### Search of crystals of two elements for a specified value of refractive index

The aim is to identify which of 16 crystals of two elements has a refractive index of 2.804, within 0.050. The refractive index is calculated for one candidate at a time, using r2SCAN in the unnamed plane-wave code. The following table gives the band gap of each candidate, taken from previous calculations.

| candidate | band gap (eV) |
|---|---|
| MgS2 (R-3m) | 1.4 |
| SiO2 (C222_1) | 6.3 |
| Li3N (P6/mmm) | 1.5 |
| CaSe (zinc blende) | 3.7 |
| SiO2 (P3_221) | 6.6 |
| TiO2 (P4_2/nmc) | 2.9 |
| GeS2 (I-42d) | 3.0 |
| GaP (wurtzite) | 1.7 |
| KBr (rock salt) | 5.1 |
| MgSe (NiAs type) | 3.1 |
| ScN (zinc blende) | 2.8 |
| ZnTe (P6_3mc) | 1.8 |
| ThO2 (I4_1/amd) | 3.5 |
| BaO2 (I4/mmm) | 2.7 |
| AlN (NiAs type) | 5.7 |
| CaCl2 (Pnma) | 5.7 |

Among crystals of two elements, a larger band gap has mostly been found together with a lower refractive index in earlier results, and the search is directed accordingly.

The first candidate is SiO2 (P3_221), whose refractive index comes out as 1.543. This is too low, so a crystal with a smaller band gap is chosen next: GaP, with a band gap of 1.7 eV. It gives 3.031. The straight line through the two latest results reaches the target at a band gap near 2.4 eV. BaO2, whose band gap of 2.7 eV is the closest among those left, gives 1.832. A linear estimate from the two most recent results puts the target near a band gap of 1.9 eV. The nearest remaining candidate is ZnTe (1.8 eV), which yields 2.790. This is the crystal that was sought, and the search concludes here.